Calculations with r2SCAN+D3(BJ) in the unnamed code are used to find the thickness of a film with (001) faces for which ThS2 (Pnma) attains a band gap of 3.5 eV, to within 0.1 eV. The calculations were carried out on structures that had already been relaxed with PBEsol. The settings considered here are restricted to 4.3, 8.6, 12.8 and 17.1 Å.

At 17.1 Å, a value of 1.7 eV is obtained. The first calculation used the setting at one end of the range and gave a value below the target. The search was accordingly restricted to the remaining side, where 8.6 Å yielded 3.3 eV. The previous step fell short in the right direction. The next run is therefore made at 4.3 Å, giving 3.5 eV. The target is thus reached within the tolerance, and the search was completed after three runs.